At what pressure does the maximum zone-centre phonon frequency without LO shift of ZrHfO4 (P-4m2) come to 649.38 cm⁻¹, within 0.90 cm⁻¹? To find out, calculations were run with PBE in Quantum ESPRESSO. Calculations are available only at the settings 0, 2, 4 and 6 GPa.

Starting at 6 GPa, the calculation produces 655.39 cm⁻¹.

First run: extreme setting, value too high. Only the settings on one side remain, so 2 GPa comes next. Result: 643.24 cm⁻¹.

The last two results, joined by a straight line, point to about 4.0 GPa. Since the nearest available setting is 4 GPa, the next run is made there. It gives 649.26 cm⁻¹.

This meets the target of 649.38 cm⁻¹ within the tolerance, and the search concludes after three runs.